The task was to determine at which share of S replaced by Te CdS (zinc blende) has a density of 5.65 g/cm³ to within 0.05 g/cm³. I answered it with LDA runs in VASP. In this setup, runs are possible only at 0, 25, 50, 75 and 100 %.

At 100 %, the first result was 6.02 g/cm³. Because the first result was too high at the extreme setting, only one side of the range is left to search. I took 75 % next and obtained 5.85 g/cm³.

From a straight line through the last two runs I expected the target near 46 %. The run at 50 %, the nearest setting, gave 5.63 g/cm³. The result lies within the tolerance of the target, so no further runs are needed.